We determine the biaxial strain in its plane at which the effective hole mass of WTeSe (single layer) reaches 0.512 mₑ within 0.006 mₑ, using PBEsol calculations in VASP. Calculations are available only at the following settings: -2, -1, 0, +1 and +2 %.

Starting at 0 %, the calculation returns 0.531 mₑ. The value exceeds the target, and the direction of change is not yet known. A run at -1 % gives 0.567 mₑ.

The result moved further from the target, so the setting is reversed to +2 %, yielding 0.483 mₑ. From a straight line through the last two runs, the target lies at about +1.0 %. The run at +1 %, the closest available setting, gives 0.511 mₑ. This agrees with the target within the tolerance. The search ends after four runs.

All runs described above are listed below in the order performed.

| strain (%) | hole mass (mₑ) |
|---|---|
| 0 | 0.531 |
| -1 | 0.567 |
| 2 | 0.483 |
| 1 | 0.511 |